This section seeks the pressure that brings the density of Ga2S3 (Cc) to 4.126 g/cm³, within 0.030 g/cm³. The calculations are done with PET-MAD-S 1.6 in UPET 0.3.1. Only the settings 0, 2, 4 and 8 GPa were available for the runs.

At 0 GPa, the first run yields 3.573 g/cm³.

It is known that pressure raises the density. With the present value too low, the next run therefore uses 2 GPa, which yields 3.746 g/cm³.

From a straight line through the last two points, about 6.4 GPa should reach the target. Running at the nearest setting, 8 GPa, gives 4.124 g/cm³.

Here the tolerance is met, and the search stops after three runs in total.